Let's find which of 12 crystals of four elements reaches a longitudinal speed of sound of 4.65 km/s, within 0.20 km/s. The longitudinal speed of sound of each candidate comes from PET-OMat-S in UPET 0.3.1, one at a time. The mean atomic mass of every candidate is known in advance, so here it is.

```
candidate,structure,mean atomic mass (u)
Fe3CoNi5Pt3,Pmmm,92.1
GeSn2TeSe3,P1,96.4
Zr2HfW3N6,P-6,83.0
Mg2Be2TeSe3,R3m,53.9
B4SbAsP2,R3m,37.7
Zr4Ni3PdSn4,P-43m,93.5
Hf3Ti3Cr2N8,Immm,55.9
Ti4AlGeC2,P-6m2,39.4
ZrTi2MnO6,R3,33.8
Cs3SbAsCl9,P3m1,65.3
CuHgSeS,P3m1,93.8
Hf2WGeO8,P2,61.8
```

So for crystals of four elements, the earlier results suggest a rule: when the mean atomic mass is higher, the longitudinal speed of sound is mostly lower. We use that to pick candidates.

Let's begin with GeSn2TeSe3. Its longitudinal speed of sound is 2.70 km/s.

The result is below the target, so we pick a crystal with a lower mean atomic mass, namely Cs3SbAsCl9 at 65.3 u, and get 2.32 km/s.

The rule of thumb doesn't hold for Cs3SbAsCl9: the result got further from the target, so other things matter besides the mean atomic mass. Since that's too low, we look for a lower mean atomic mass. For B4SbAsP2 the mean atomic mass is 37.7 u, and the result is 7.86 km/s.

A straight line through the last two results puts the target at a mean atomic mass of about 53.7 u. Of the crystals left, Mg2Be2TeSe3 comes nearest with 53.9 u, and it gives 4.55 km/s.

That's close enough to 4.65 km/s: Mg2Be2TeSe3 comes out at 4.55 km/s, and we needed four runs.